**Setting the volume per atom of GaCuTeSe (I2_12_12_1) by varying the biaxial strain in the (001) plane**

For GaCuTeSe (I2_12_12_1), the biaxial strain in the (001) plane giving a volume per atom of 23.84 Å³ (within 0.03 Å³) is determined by a series of LDA runs in the unnamed plane-wave code. Calculations are available for 0, +1, +2 and +3 % only.

At 0 %, the first run yields 23.30 Å³. So far the value is too low. +1 % is tried next, since stretching a crystal usually gives it more volume. It gives 23.49 Å³. A straight line through the last two runs reaches the target at about +2.8 %. The nearest available setting, +3 %, gives 23.83 Å³. With this, the tolerance is satisfied. In total, three runs were made.